Using PBE+D3(BJ) in the unnamed code, we look for the strain along [001] under uniaxial stress that brings the minimum direct gap of WMoSe4 (Pmmn) to 1.03 eV, within 0.01 eV. We're limited here, because the only settings available for a run are -4.5, -3, -1.5 and 0 %.

The first run is at -4.5 %, and it comes out at 0.96 eV. An extreme setting was tried first, and its value is too low. The search therefore moves to the remaining side, starting with -1.5 %, which yields 1.03 eV. This lands close enough to 1.03 eV, so we are done after two runs.